The aim is to find the thickness of a film with (100) faces giving HfSi (Pnma) a mean nearest-neighbour distance of 2.574 Å, accurate to 0.001 Å. Each run is a PBE calculation in the unnamed plane-wave code. The runs are restricted to 6.9, 10.3, 13.8 and 17.2 Å. No other settings can be used.

At 10.3 Å, the first value obtained is 2.562 Å. The value is too low, but one run alone does not tell us which way to move. A second run at 6.9 Å gives 2.545 Å. The result moved away from the target, so 13.8 Å, in the opposite direction, is next. It yields 2.570 Å. Since the last step fell short of the target while moving the right way, we continue to 17.2 Å. The result is 2.574 Å. That is close enough to the target of 2.574 Å, and the search stops after four runs.